The target is an effective hole mass of 2.296 mₑ within 0.080 mₑ. Candidates are 11 crystals that contain silicon, calculated successively with PBE in Quantum ESPRESSO. Geometries come from an earlier relaxation with PBEsol.

Each candidate's band gap, taken from earlier calculations, is listed in the table.

```
candidate              band gap (eV)
HfSiGe2O8 (Cmmm)                2.37
SiGeSn2O8 (P2/m)                1.53
Mg2SiGeO6 (R3)                  4.67
Si4GeSn (Imm2)                  0.30
SiGeSn2O6 (R3)                  2.03
Si2Ge (P-3m1)                   0.56
TiSiC2 (P-4m2)                  0.45
HfPtSi (half-Heusler)           1.32
SiC (wurtzite)                  2.29
Ti3SiO8 (Cmmm)                  1.61
Si5SnC6 (P3m1)                  0.74
```

Earlier results for crystals that contain silicon show that a larger band gap mostly goes with a larger effective hole mass, which guides the choice.

HfPtSi is tried first, with an effective hole mass of 0.423 mₑ. Since the value lies below the target, we turn to Mg2SiGeO6, whose band gap is larger at 4.67 eV. It gives 2.272 mₑ. This is the crystal sought, found after two runs.